The question for this part of the work was at what strain along [010] under uniaxial stress the band gap of SiGeO4 (Cmmm) comes to 2.44 eV, within 0.01 eV. We answered it with optB88-vdW calculations in CP2K 2026.2. The set of settings we were able to run comprises 0, +1, +2 and +3 % and nothing else.

The first run, at +1 %, gave 2.52 eV. That was higher than wanted, but one run could not show which way to go, so we probed at +3 % as well and found 2.36 eV.

Drawing a straight line through the two most recent results puts the target near +2.0 %. We therefore chose +2 %, which is as close as the settings allow, and found 2.44 eV. The result matches the target of 2.44 eV within the tolerance, and with three runs made the search was finished.